The aim is to find, among 9 point defects in crystals that contain lead, one whose maximum gap near the Fermi level comes to 1.7 eV, within 0.1 eV. I ran PBE in SIESTA for one candidate at a time.

From earlier calculations I already have the change in volume per atom of every candidate. They are listed here:

\begin{tabular}{lrrr}
\hline
candidate & crystal structure & defect & change in volume (\%) \\
\hline
NbCoPb & Imm2 & 12.5\% Fe, +3\% biaxial strain in the (110) plane & 0.28 \\
Ba2HfPbO6 & P4/mmm & Sb-doped, cell of 40 atoms & -0.34 \\
NbAlPb2O6 & P4/mmm & 16.7\% F & 1.75 \\
Pb2SeS & P4/nmm & 12.5\% P & -0.80 \\
SnPbTe2 & R-3m & 14.3\% Sb & 0.09 \\
MgPbSeS & R3m & P-doped, cell of 28 atoms & -0.43 \\
BaZr2PbO6 & Pmm2 & 8.33\% Cl & 4.80 \\
PbSe & I4/mmm & 25\% Au, +1\% biaxial strain in the (001) plane & -3.97 \\
HfSnPb2O6 & Amm2 & 8.33\% N & 1.11 \\
\hline
\end{tabular}

Earlier results show that, among point defects in crystals that contain lead, a larger change in volume per atom mostly goes with a larger maximum gap near the Fermi level. This guided which candidate I tried next. First I calculated HfSnPb2O6 with 8.33% N and got 1.2 eV. The result was below the target, so the next run was NbAlPb2O6 with 16.7% F, with its larger change in volume per atom of 1.75 %. It gave 1.7 eV. With this result within the tolerance, the search is over after two runs, and this is the crystal I was after.